# Which pressure gives LiNbO2 (P6_3/mmc) the lattice parameter a I want

Goal: a lattice parameter a of 2.8926 Å for LiNbO2 (P6_3/mmc), within 0.0010 Å, by adjusting the pressure. Calculations: r2SCAN, VASP 6.6.1. I have 0, 1.5, 3 and 4.5 GPa to choose from when setting up runs, and nothing in between.

At 0 GPa the result is 2.9027 Å.

The result so far is too high. Since pressure usually shortens the lattice parameters, I moved to 1.5 GPa, which gives 2.8964 Å.

The linear estimate from the last two points is about 2.4 GPa. I ran the closest available setting, 3 GPa, and got 2.8903 Å.

I stopped here without a setting that works. The neighbours 1.5 GPa and 3 GPa give results on either side of 2.8926 Å, and neither falls within the tolerance. 3 GPa comes closest with 2.8903 Å. Interpolating linearly between them gives about 2.4 GPa.